Using PBEsol in SIESTA, I look for the pressure at which InTlSeS (P4/mmm) reaches a volume per atom of 23.74 Å³, within 0.04 Å³. I can run calculations only at the following settings: 0, 0.5, 1 and 2 GPa.

Starting at 0 GPa, I get 24.55 Å³. Result so far: too high. It is known that pressure lowers the volume per atom, which points to 1 GPa. That run gives 24.15 Å³. Fitting a straight line to the last two runs, I expect the target near 2.02 GPa. The run at 2 GPa, the nearest option, gives 23.76 Å³. It matches the target of 23.74 Å³ within the tolerance. Search complete.